The aim is to find which of 12 crystals that contain nitrogen has a band gap of 1.84 eV, to within 0.10 eV. The band gap is calculated for one candidate at a time with PBE0@PBE in GPAW. Each structure had already been relaxed with PBE, and these calculations were performed on the resulting geometries.

The table below lists the known mean atomic mass of each candidate.

| candidate | structure | mean atomic mass (u) |
|---|---|---|
| Al2Ga2As2PN | Cm | 49 |
| Al2Ga4As3P2N | C2 | 53 |
| CsLaNF | R3m | 76 |
| Ga3AlN4 | Pm | 37 |
| YAlGa4N6 | Cm | 40 |
| AlIn2N3 | P-3m1 | 50 |
| GaInN2 | P3m1 | 53 |
| Li2HfN2 | P-3m1 | 44 |
| AlN | zinc blende | 20 |
| AlGaB2N4 | P3m1 | 22 |
| AlGa2PN2 | I-4m2 | 38 |
| Zr2N2O | P2_1/m | 45 |

In earlier work on crystals that contain nitrogen, those with a higher mean atomic mass were mostly found to have a smaller band gap. Candidates are picked with this in mind. First to be calculated is AlN, with a band gap of 5.20 eV. The result lies above the target. The next choice, Al2Ga4As3P2N, has a higher mean atomic mass of 53 u and gives 1.78 eV. This is the crystal that was sought, and the search ends here.